Here the search is over 10 crystals that contain bismuth for a minimum direct gap of 2.6 eV, allowing 0.1 eV. The calculations are done one at a time with r2SCAN+rVV10 in VASP. Before these calculations, the structures had been relaxed with a different method, PBE+D3(BJ).

The mean atomic mass is already known for every candidate, as listed below.

```
candidate           mean atomic mass (u)
Bi2TeSeO (R3m)                       128
ScBiO3 (Pmm2)                         60
BiSBr (Pnma)                         107
Bi2Sb2TeSe4S (Pm)                    114
Bi5SbTe8Se (Cm)                      151
Hg3Bi2S2Cl8 (C2/m)                    91
Bi2O3 (Pccn)                          93
BiSbTeSe2 (R3m)                      123
Cd3Bi2S2Cl8 (C2/m)                    74
BiF5 (I4/m)                           51
```

Earlier results for crystals that contain bismuth suggest that a higher mean atomic mass usually goes with a smaller minimum direct gap, and we use that to guide the choice.

First up is Bi5SbTe8Se, and its minimum direct gap is 0.2 eV. That is too low, so the next candidate should have a lower mean atomic mass: Hg3Bi2S2Cl8, with 91 u. It gives 3.4 eV. A straight line through the last two results puts the target at a mean atomic mass of about 106 u. Of the remaining candidates, BiSBr is closest, at 107 u, and it gives 2.3 eV. A linear estimate based on the last two results points to a mean atomic mass of around 103 u. I took Bi2O3, whose mean atomic mass of 93 u is closest, and got 2.5 eV. That is within tolerance, so this crystal is the answer to the search.